At which share of Ge replaced by Sn does Ge (diamond) reach a lattice parameter a of 4.333 Å, within 0.030 Å? We answer this with r2SCAN calculations in the unnamed code. Any run has to use one of 0, 25, 50, 75 and 100 %.

Starting at 100 %, the calculation yields 4.644 Å.

Starting from an extreme setting left just one direction open once the first value proved too high. Next in line is 75 %, which yields 4.486 Å.

The linear estimate from the last two runs is about 51 %. At 50 %, the nearest setting available, the result is 4.334 Å.

The target of 4.333 Å is thus met within the tolerance after three runs.